Among 10 crystals that contain tin, one is sought whose maximum zone-centre phonon frequency without LO shift lies within 20 cm⁻¹ of 704 cm⁻¹. The maximum zone-centre phonon frequency without LO shift is obtained candidate by candidate from SevenNet-0 calculations in SevenNet 0.13.0. For each candidate, the bulk modulus has already been calculated. The values are as follows.

| candidate | bulk modulus (GPa) |
|---|---|
| HfGeSn2O8 (Cm) | 151 |
| Li2CdSnS4 (I-42m) | 34 |
| GeSn2Pb (Pmm2) | 35 |
| Cu2AgSn (Amm2) | 98 |
| Si3GeSnC3 (R3m) | 131 |
| Ba4Sn3PbO12 (Im-3m) | 124 |
| HgSnCO (R3m) | 109 |
| ZrGe2SnO8 (Cmmm) | 195 |
| Rb2SrSnBr6 (P2_1/c) | 15 |
| MgAg4Sn (F-43m) | 72 |

Among crystals that contain tin, a higher bulk modulus has mostly gone with a higher maximum zone-centre phonon frequency without LO shift in earlier results, and the choice is guided by this. The first candidate is HfGeSn2O8, with a maximum zone-centre phonon frequency without LO shift of 765 cm⁻¹. The result exceeds the target. The next candidate is therefore Si3GeSnC3, whose bulk modulus is lower at 131 GPa, and it yields 850 cm⁻¹. Against expectation, the result for Si3GeSnC3 is further off, and the bulk modulus alone cannot be relied upon. With the result above the target, Cu2AgSn follows, having a bulk modulus of 98 GPa, which is lower. Its result is 192 cm⁻¹. Drawing a straight line through the two latest results gives a bulk modulus of roughly 124 GPa. Ba4Sn3PbO12, with 124 GPa, is nearest among those remaining and returns 708 cm⁻¹. With the target of 704 cm⁻¹ met within the tolerance, the search ends here, after four runs, with this crystal.